# Finding the biaxial strain in the (0001) plane that gives Ga3InSe4 (P3m1) its desired volume per atom

Calculations with PBE+D3(BJ), performed in GPAW, are used to locate the biaxial strain in the (0001) plane at which Ga3InSe4 (P3m1) has a volume per atom of 25.238 Å³, within 0.030 Å³. Calculations are available only at the following settings: -1.5, -1, -0.5 and 0 %.

A first calculation at 0 % yields 25.594 Å³. It is well established that stretching a crystal usually gives it more volume. As the current result was too high, the setting -0.5 % was the sensible next choice, and it returned 25.423 Å³. A linear estimate from the two most recent results points to roughly -1.04 %. The closest setting that can be used is -1 %, and it yields 25.250 Å³. That is close enough to the target of 25.238 Å³, so the search stops after three runs.